We want to find, among 12 mercury-doped crystals, one whose substitution energy is 9.32 eV to within 0.30 eV. Each candidate is calculated in turn with PBEsol in VASP 6.6.1. Earlier calculations give the change in volume per atom for every candidate, as listed in the following table.

```
candidate  crystal structure                                                               defect  change in volume (%)
ScIn3N4                Pm-3m                                           Hg-doped, cell of 32 atoms                  1.35
Al10WMo                 P312                                           Hg-doped, cell of 36 atoms                  1.17
Al6GaSbP6                R3m                                           Hg-doped, cell of 42 atoms                  0.35
LiCdC12               P6/mmm                                           Hg-doped, cell of 56 atoms                 -0.22
NaIO2F2                 Cmcm                                           Hg-doped, cell of 24 atoms                  5.40
ScAlGaN3                I4mm    Hg-doped, −2% biaxial strain in the (001) plane, cell of 30 atoms                  4.17
Hf2GaSb3               P-4m2                                           Hg-doped, cell of 24 atoms                  1.37
AlBiO3                   R3c                                           Hg-doped, cell of 40 atoms                  4.68
In3TlN4                 P3m1                                           Hg-doped, cell of 32 atoms                  0.60
Ga2CdGeN4                I-4  Hg-doped, +1.5% biaxial strain in the (001) plane, cell of 32 atoms                  0.29
NaLaO2                  R-3m                                           Hg-doped, cell of 28 atoms                  1.33
SrAg4BiSb                R3m                                           Hg-doped, cell of 28 atoms                  0.64
```

Earlier results help here. Among mercury-doped crystals, those whose change in volume per atom is larger mostly have a substitution energy that is higher, and this guides the choice. Starting with Hg-doped In3TlN4, we obtain 3.21 eV. The result is too low. Following the rule of thumb, we pick Hg-doped AlBiO3, which has a larger change in volume per atom of 4.68 %, and obtain 9.37 eV. That settles the search: this crystal is the one that was looked for.